# Search over biaxial strain in the (001) plane for a chosen median optical transition energy of Ba3In2O6 (I4/mmm)

This section searches for the biaxial strain in the (001) plane at which Ba3In2O6 (I4/mmm) has a median optical transition energy of 9.541 eV, within 0.020 eV. The runs use r2SCAN (shifted to the HSE06 gap) in VASP. Results are available for -2.4, -1.6, -0.8 and 0 %, and nowhere in between.

The first run, at 0 %, gives 9.222 eV. A first run at the edge of the range gave a value that was too low. Because settings remain on one side only, -0.8 % is tried next. It gives 9.379 eV. A linear estimate from the previous two runs gives about -1.63 %. Next comes -1.6 %, the nearest available setting, with 9.541 eV. That result is close enough to 9.541 eV, and the search stops after three runs.